At which pressure does the maximum zone-centre phonon frequency without LO shift of GaAs (zinc blende) come to 277.43 cm⁻¹, within 2.00 cm⁻¹? I answered this with calculations using PBEsol in VASP. Only 0, 2, 4 and 8 GPa can be used as settings.

A first run at 8 GPa results in 293.89 cm⁻¹. First run: an extreme setting, and the value is too high. There is nothing further out in that direction, so the search moves the other way. 4 GPa gives 278.78 cm⁻¹. This falls within the tolerance, which ends the search after two runs.